# Finding the number of layers that gives CdI2 (CdI2 type) the wanted electron affinity

We want to find the number of layers at which CdI2 (CdI2 type) has an electron affinity of 4.026 eV, give or take 0.002 eV. To find it, we run LDA in GPAW. One thing to keep in mind: the structures were relaxed beforehand with a different method, PBE+D3(BJ). We can only run the calculation at a fixed set of settings, namely 1, 2, 3 and 4 layers.

We start at 4 layers and get 4.031 eV.

So the opening run was at the edge of the range, and it gave too high a value. There is no room to go further out, which means every remaining candidate is on one side. We take 2 layers next and get 4.002 eV.

Somewhere between 2 layers and 4 layers the target must be reached, so we try 3 layers next and get 4.025 eV.

That is within the tolerance, so the search ends here, after three runs.

The runs from the steps above are collected in the table below, in order.

| layers | electron affinity (eV) |
|---|---|
| 4 | 4.031 |
| 2 | 4.002 |
| 3 | 4.025 |